Using PBEsol in VASP 6.6.1, we calculate the ionisation energy of 12 films with (11-20) faces one by one until a value of 5.009 eV, within 0.100 eV, is found.

The following table lists the band gap of the candidates, taken from earlier calculations.

```
candidate           crystal structure                    film  band gap (eV)
AuAsTe2(11-20)                   P3m1                   4.7 Å           0.23
MgCdTe2(11-20)                    R3m                   6.9 Å           1.88
CdSiTeC(11-20)                   P3m1                   7.7 Å           0.40
AlGaO3(11-20)                     R-3                   7.3 Å           2.34
Li2CdGe2Sn(11-20)                 R3m                   4.5 Å           0.18
SiGe3Sn2(11-20)                  P3m1         8.4 Å, H-capped           0.90
ZnHgTeSe(11-20)                   R3m                   6.5 Å           0.99
YAlN2(11-20)                     R-3m                   9.6 Å           1.36
Cd2H2BrClO2(11-20)               P3m1                   3.7 Å           3.35
Hg5Ge3Pb2S5(11-20)                  –  9 Å, Pb at the surface           0.58
HgS(11-20)                   wurtzite                   4.2 Å           1.50
CsRb2K3Br6(11-20)                   –  7 Å, Rb at the surface           3.89
```

The choice of candidates follows a trend from earlier results for films with (11-20) faces: a larger band gap mostly comes with a higher ionisation energy.

For Cd2H2BrClO2(11-20), the first candidate, the ionisation energy comes out as 7.388 eV. Since the result exceeds the target, the next candidate has a smaller band gap. This is ZnHgTeSe(11-20) (0.99 eV), which gives 5.286 eV. The linear estimate from the last two results places the target near a band gap of 0.68 eV. The closest remaining candidate is Hg5Ge3Pb2S5(11-20), at 0.58 eV, which yields 4.172 eV. From the last two results, a linear estimate suggests a band gap of about 0.89 eV. Among the remaining crystals, SiGe3Sn2(11-20) (0.90 eV) is closest, and its value is 4.519 eV. No untried candidate has a band gap in the interval from 0.90 eV to 0.99 eV, which is where the results and the search rule locate the wanted crystal. The search therefore stops here. The nearest result was that of ZnHgTeSe(11-20), 5.286 eV.